I searched for the pressure at which the volume per atom of AlBSbN (P3m1) is 14.72 Å³, give or take 0.05 Å³, using rev-vdW-DF2 in VASP 6.6.1. The setup allows runs at 0, 2, 4 and 6 GPa, but not at any other setting.

The first run, at 0 GPa, gave 15.04 Å³. With the current value too high, and given that pressure lowers the volume per atom, the sensible next step was 4 GPa. It produced 14.39 Å³. From a linear estimate through the last two runs, the target should be at about 2.0 GPa. At 2 GPa, the nearest available setting, the result was 14.70 Å³. With that, the target of 14.72 Å³ is met within the tolerance, and the search is done.